# Tuning the mean nearest-neighbour distance of Mo5SiB2 (I4/mcm) by biaxial strain in the (001) plane

At which biaxial strain in the (001) plane does the mean nearest-neighbour distance of Mo5SiB2 (I4/mcm) equal 2.3309 Å, within 0.0030 Å? MACE-MPA-0 calculations in MACE 0.3.16 are used to answer this. Runs are available at -2.4, -1.2, 0, +1.2 and +2.4 % and at no intermediate or further settings.

The run at 0 % is the first and gives 2.2943 Å. It is known that stretching a crystal usually moves its atoms apart. With the current value too low, this points to +1.2 % as the next setting. The run gave 2.3110 Å.

Drawing a straight line through the last two points puts the target near +2.6 %. The run at +2.4 %, the nearest available setting, gives 2.3295 Å. The result is within the tolerance, which ends the search. In total, three runs were needed.